Nb6BiSb (Pm-3): finding the biaxial strain in the (001) plane that gives the wanted mean nearest-neighbour distance

Here we look for a biaxial strain in the (001) plane that brings the mean nearest-neighbour distance of Nb6BiSb (Pm-3) to 2.682 Å. The tolerance is 0.001 Å. The runs use PBEsol in GPAW 26.7.0. The calculations can be done at -1.5, -1, -0.5 and 0 %. No other settings are available.

We start at 0 %. The result is 2.689 Å. With the value too high, we look to what we know: stretching a crystal usually moves its atoms apart. This points to -0.5 %, which gives 2.682 Å. Target met: -0.5 % gives 2.682 Å. In total we made two runs.